The question addressed here was at which biaxial strain in the (0001) plane the in-plane stress of GeSn (P3m1) would equal -2.45 GPa to within 0.20 GPa. It was answered with LDA calculations in VASP 6.6.1. The grid of settings comprised -2, -1, +1 and +2 % only.

The first run, at -1 %, gave -1.05 GPa. Because more stretching needs more tensile stress, and the result up to that point was too high, -2 % was chosen next. It gave -2.32 GPa. With this result inside the tolerance, the search ended.